Screening crystals of three elements for a given bulk modulus

Search over 9 crystals of three elements for a bulk modulus of 168 GPa, to within 4 GPa. Calculations: PET-OMat-S in UPET, one crystal at a time.

The candidates and their volumes per atom, known from earlier runs:

```
candidate  structure  volume per atom (Å³)
Zr2GaSi3        C2/m                  17.2
Y3Mg4Sc        Im-3m                  26.4
RuAsP         Pmn2_1                  15.9
Al3AsP2       Cmc2_1                  21.7
CoNiMo6         Pm-3                  14.5
YInN2             Pm                  13.9
Mn2FePt         Pmmm                  11.9
Si4SnC            Cm                  19.8
Hf2Nb4C3        C2/m                  14.9
```

In earlier results for crystals of three elements, a lower bulk modulus was mostly found together with a larger volume per atom. This steers the choice.

Run 1: Y3Mg4Sc, with a bulk modulus of 42 GPa. Since the last result is too low, tried Zr2GaSi3 (a smaller volume per atom, 17.2 Å³) and got 114 GPa. The value is too low, so the next pick has a smaller volume per atom. YInN2, with 13.9 Å³, gives 150 GPa. From a linear estimate the target should lie at a volume per atom of about 12.2 Å³. The nearest candidate still untried is Mn2FePt, at 11.9 Å³, which gives 169 GPa. This is the crystal sought (target 168 GPa). Search stopped after four runs.